The task: find the share of Se replaced by S that gives Al2TeSe (single layer) a band gap of 1.40 eV, within 0.03 eV. We calculate with LDA in GPAW 26.7.0. r2SCAN provides the relaxed structures. The calculations here start from them. We restrict the search to the settings we can compute, which are 0, 25, 50, 75 and 100 %.

Run one uses 0 % and yields 1.72 eV. The first run used a setting at one end of the range and gave a value that is too high. Only settings on one side remain. The next run therefore uses 25 %, which gives 1.58 eV.

A straight line through the last two runs reaches the target at about 57 %. The nearest available setting is 50 %. It gives 1.41 eV. We are within the tolerance now, and the search stops after three runs.